Calculations with r2SCAN in the unnamed code are used to search 13 crystals of four elements for one with a formation energy of -2.2497 eV/atom, within 0.0800 eV/atom. Only one candidate is calculated at a time.

For each candidate, the mean nearest-neighbour distance has been calculated previously. These values are collected in the table.

```
candidate            mean nearest-neighbour distance (Å)
BaSrPb2O6 (Cmmm)                                   2.267
Li3CoNi5Ge3 (Imm2)                                 2.410
Ba2SrSn3O9 (P4/mmm)                                2.216
Ta2Nb5VN8 (P3m1)                                   1.955
V2MnCdO7 (C2)                                      1.789
AlGaIn2S6 (R3)                                     2.440
KNaTa2S6 (P4/mmm)                                  2.608
CoPdSiGe (Pm)                                      2.333
Mg4ZnNi3O8 (P-6m2)                                 2.001
Al2Ga4Sb3As3 (P3m1)                                2.517
TaV5CN5 (P3m1)                                     2.060
NbAlCoRh (P4mm)                                    2.538
ZrTiMo2Si4 (Pmm2)                                  2.542
```

Earlier results for crystals of four elements show that those with a larger mean nearest-neighbour distance mostly have a higher formation energy. This is used to guide the choice of the next candidate.

The first candidate is Li3CoNi5Ge3, and its formation energy is found to be -0.2838 eV/atom. This is too high, so a crystal with a smaller mean nearest-neighbour distance is taken next: V2MnCdO7, whose mean nearest-neighbour distance is 1.789 Å. It gives -2.2996 eV/atom. This result is within the tolerance of the target, so the search among the crystals is complete.